## Density across crystals of space group Im-3m: search for a target value

Candidates come from a set of 11 crystals of space group Im-3m, and PBE calculations in the unnamed code give the density of each in turn until one reaches 6.63 g/cm³, within 0.20 g/cm³.

We already know the mean atomic mass of each candidate. The values follow.

| candidate | mean atomic mass (u) |
|---|---|
| Zn4S | 59 |
| LiH3 | 2 |
| CdBr6 | 85 |
| GaSe3 | 77 |
| K4BeCl3 | 34 |
| Sn3Te | 121 |
| TiH4 | 10 |
| Mg4Sn | 43 |
| SrIn4O3 | 74 |
| Ti4Al | 44 |
| MgO3 | 18 |

Earlier results for crystals of space group Im-3m show that those with a higher mean atomic mass mostly have a higher density. This guides the choice of the next candidate.

1. The first candidate is Zn4S, with a density of 5.03 g/cm³.
2. The result lies below the target. We move to a higher mean atomic mass and take GaSe3 (77 u), which yields 5.77 g/cm³.
3. Joining the last two results by a straight line gives a mean atomic mass of roughly 98 u. We take CdBr6 (85 u), the nearest candidate left, and obtain 3.73 g/cm³.
4. With CdBr6, the result moves the wrong way despite the rule of thumb. Other factors besides the mean atomic mass matter, and the search goes on. To bring the result up toward the target, we choose a higher mean atomic mass: Sn3Te with 121 u, giving 6.56 g/cm³.

This crystal is the one the search looks for, so the search ends here.